Among 14 films that contain phosphorus, the one with a work function of 4.78 eV, within 0.08 eV, was sought. The work function was calculated for one candidate at a time at the PBEsol level with VASP 6.6.1.

The mean nearest-neighbour distance of each candidate, as known from earlier calculations, is listed in the following table.

| candidate | crystal structure | film | mean nearest-neighbour distance (Å) |
|---|---|---|---|
| SrZrPI(11-20) | R3m | 4.0 Å | 2.708 |
| Al2Ga3Sb4P(100) | Imm2 | 6.4 Å | 2.567 |
| Ca4P2O(100) | I4/mmm | 6.7 Å | 2.501 |
| TaNbP2(11-20) | P-6m2 | 4.9 Å | 2.485 |
| Al4GaSb2P3(11-20) | R3m | 6.1 Å | 2.440 |
| TaP(110) | I4_1md | 5.9 Å | 2.454 |
| Nb2AsP(010) | Imm2 | 8.5 Å | 2.506 |
| NiP(010) | Pbca | 6.9 Å | 2.192 |
| NiSi2P3(010) | – | 11 Å, P at the surface | 2.237 |
| KNi2Sb2P2(100) | Immm | 12.6 Å | 2.414 |
| WP(110) | I4_1md | 4.5 Å | 2.417 |
| Ni2P(10-10) | P-62m | 15.1 Å | 2.212 |
| WP2(100) | C2/m | 7.4 Å | 2.413 |
| TaNbAsP(100) | Imm2 | 5.0 Å | 2.474 |

Earlier results for films that contain phosphorus show that those with a larger mean nearest-neighbour distance mostly have a smaller work function. This trend was used to guide the choice of candidates.

The first candidate was Nb2AsP(010), for which a work function of 4.62 eV was obtained. The value being below the target, the next candidate was TaNbAsP(100), which has a smaller mean nearest-neighbour distance (2.474 Å). It gave 4.71 eV. Since this result lies within the tolerance, the search was concluded with this crystal.